My goal was a volume per atom of 14.072 Å³ for Ge2N2O (Cmc2_1), within 0.040 Å³, by adjusting the biaxial strain in the (001) plane. I did the calculations in VASP at the PBEsol level. I can't choose the setting freely. The runs can be done at -1.6, -0.8, 0, +0.8 and +1.6 % and at no other values.

At 0 %, the first result was 13.848 Å³. The last result was too low, and since stretching a crystal usually gives it more volume, +1.6 % was the sensible next setting. That run gave 14.238 Å³.

A straight line through the last two runs reaches the target at about +0.92 %. The nearest setting I could use was +0.8 %, and it gave 14.045 Å³. This is close enough to 14.072 Å³, and the search ended with that run.